# Matching a wanted density of states near the Fermi level within crystals that contain zirconium: a computational search

Using GPAW 26.7.0 with PBEsol, we calculate the density of states near the Fermi level of 12 crystals that contain zirconium, one at a time, until one reaches 1.190 states/eV per atom within 0.040 states/eV per atom. Earlier calculations give the mean nearest-neighbour distance of each candidate, listed below.

```
candidate   structure  mean nearest-neighbour distance (Å)
ZrV2           I4/mmm                                2.636
ZrVW             Imma                                2.772
Zr2Ti2NbN5       Immm                                2.168
ZrNbC2         P4/mmm                                2.265
Zr2TiPdSi4         Pm                                2.513
ZrNbMo2Si4       Pmmm                                2.567
ZrAg        CsCl type                                2.935
Zr3Cu4Ge2       P-62m                                2.523
Zr2Si3Ge           C2                                2.662
Ba2ZrRuO6       Fm-3m                                2.177
ZrTi2C3        I4/mmm                                2.139
ZrSi2SnC2        P3m1                                2.045
```

Among crystals that contain zirconium, a larger mean nearest-neighbour distance has mostly gone with a higher density of states near the Fermi level in earlier results. We use this to pick candidates.

The first candidate is ZrAg, with a density of states near the Fermi level of 1.500 states/eV per atom.

To bring the value down, the search moves to a smaller mean nearest-neighbour distance and takes ZrVW (2.772 Å), which gives 1.168 states/eV per atom.

That matches the target of 1.190 states/eV per atom, so this is the crystal sought.